Among 11 crystals that contain hafnium, one with a density within 0.300 g/cm³ of 14.593 g/cm³ is sought. Calculations with PBE in the unnamed plane-wave code are run for one candidate at a time.

Known values of mean atomic mass for all candidates are listed here.

```
candidate   structure  mean atomic mass (u)
Hf5TiN6         P-3m1                    85
HfTi3Si4         Pmmm                    54
Hf5C2N3          R-3m                    96
HfTaCN           Pmm2                    96
HfSi2Ge3           Cm                    75
ZrHfCN             Pm                    74
HfWN2           P-6m2                    98
Hf2TiCrN4        P2/m                    64
ZrHf2SnO8         R3m                    58
Zr2HfSiO8        Pmm2                    43
HfTi4Nb2N7        R3m                    47
```

Within crystals that contain hafnium, earlier results point to a higher density for those with a higher mean atomic mass, in most cases. This serves as a guide in the search.

For Hf2TiCrN4, the first candidate, the result is 10.124 g/cm³. Too low. The search turns to HfTaCN, whose mean atomic mass of 96 u is higher, and finds 13.429 g/cm³. With the result too low, HfWN2 follows, having a higher mean atomic mass of 98 u. It gives 14.577 g/cm³. Here the search is complete. This is the crystal that matches 14.593 g/cm³.